### Finding the pressure at which AgCl (rock salt) reaches a wanted mean nearest-neighbour distance

At which pressure does the mean nearest-neighbour distance of AgCl (rock salt) reach 2.7406 Å, within 0.0040 Å? We answer this with r2SCAN calculations in VASP 6.6.1. Runs can be performed at 0, 2, 4 and 6 GPa, but not at any intermediate setting.

A first run at 4 GPa gives 2.7105 Å. The result so far is too low. Since pressure usually brings the atoms closer together, we move to 0 GPa, which gives 2.7706 Å. A straight line through the last two runs reaches the target at about 2.0 GPa. The nearest available setting, 2 GPa, gives 2.7378 Å. That result meets the target of 2.7406 Å within the tolerance, and we stop after three runs.